Finding the strain along [001] under uniaxial stress that gives Al3InP4 (P-43m) its wanted volume per atom

This search targets a volume per atom of 21.63 Å³, within 0.01 Å³, for Al3InP4 (P-43m). The variable is the strain along [001] under uniaxial stress, and PBEsol calculations in VASP 6.6.1 supply each value. We restrict the runs to -1, -0.5, 0, +0.5 and +1 %, and no intermediate settings are computed.

Starting at 0 %, we find 21.57 Å³. The search now has a value that is too low. Because stretching a crystal usually gives it more volume, it turns to +1 %, and this run produces 21.63 Å³. This is within the tolerance of the target value, so the search ends.